We calculate the volume per atom of Sr2CuO3 (Immm) with PBEsol in SIESTA at several values of the strain along [010] under uniaxial stress until it equals 14.206 Å³ within 0.010 Å³. Only the settings -1.5, -0.75, 0, +0.75 and +1.5 % are available for runs.

At +1.5 %: 14.315 Å³. The current value is too high. As stretching a crystal usually gives it more volume, +0.75 % is the setting to try next. It gives 14.262 Å³. A linear estimate puts the target at about -0.04 %, so 0 % is next and gives 14.211 Å³. This lies within the tolerance. Done after three runs.